# Searching crystals that contain thorium for a target transverse speed of sound

Using PET-MAD-S 1.6 in UPET, we calculate the transverse speed of sound of 11 crystals that contain thorium one after another until one reaches 1.608 km/s within 0.060 km/s. The table below lists the volume per atom of each candidate from earlier calculations.

| candidate | structure | volume per atom (Å³) |
|---|---|---|
| Th2Al | I4/mcm | 28.267 |
| ThSc3As4 | Pm-3m | 22.983 |
| ThBrN | P4/nmm | 21.823 |
| Th2SiGe | Pmc2_1 | 24.172 |
| ThSc3 | Cu3Au type | 26.695 |
| ThY3N4 | Pm-3m | 15.414 |
| ThY3 | Cu3Au type | 32.484 |
| Th2BrN2Cl | P4mm | 20.611 |
| ThBi | NiAs type | 35.397 |
| Th3LaZn2 | Fmm2 | 27.223 |
| ThZn2 | P6/mmm | 21.530 |

We rely on earlier results for crystals that contain thorium, in which a larger volume per atom mostly accompanies a lower transverse speed of sound, to select among the candidates.

The search begins with ThSc3As4, which yields 3.146 km/s.

Being above the target, this points to a crystal with a larger volume per atom, and ThY3, at 32.484 Å³, yields 1.707 km/s.

A linear estimate from the last two points suggests a volume per atom near 33.138 Å³. The closest remaining candidate is ThBi, at 35.397 Å³, giving 1.595 km/s.

This crystal meets the requirement, and no further candidates need checking.